# Finding a crystal with a set effective hole mass among crystals of 5 elements

This search runs through 10 crystals of 5 elements one by one. It stops at an effective hole mass of 0.33 mₑ, within 0.08 mₑ. All calculations use PBEsol in GPAW 26.7.0. Earlier calculations give the band gap of each candidate:

| candidate | structure | band gap (eV) |
|---|---|---|
| BaCaMgTeO6 | F-43m | 2.491 |
| YScAlInN4 | P2/m | 1.427 |
| Mg4Si2GeSnO12 | P1 | 2.854 |
| SrCaTaAlO6 | F-43m | 3.565 |
| ZnInCdCuS4 | I-4 | 0.519 |
| CsRbAgSbCl6 | F-43m | 1.084 |
| Mg3Zn3TeSe3S2 | Pm | 1.106 |
| Li2AlGaTe2Se2 | P1 | 2.023 |
| MgCd3Te2SeS | Pmm2 | 0.767 |
| LaYScBiO6 | Pm | 1.991 |

Earlier results cover crystals of 5 elements. In these, the effective hole mass is mostly larger where the band gap is larger. The search uses this as a guide.

First up: BaCaMgTeO6, with a calculated effective hole mass of 1.11 mₑ. The value lies above the target. A candidate with a smaller band gap is needed. LaYScBiO6, at 1.991 eV, gives 2.27 mₑ. The result for LaYScBiO6 moved away from the target. This goes against the rule of thumb. The band gap alone does not decide the outcome. Since the value lies above the target, we take ZnInCdCuS4, whose band gap is smaller at 0.519 eV. Its result is 0.34 mₑ. This is the crystal that was looked for. The search took three runs.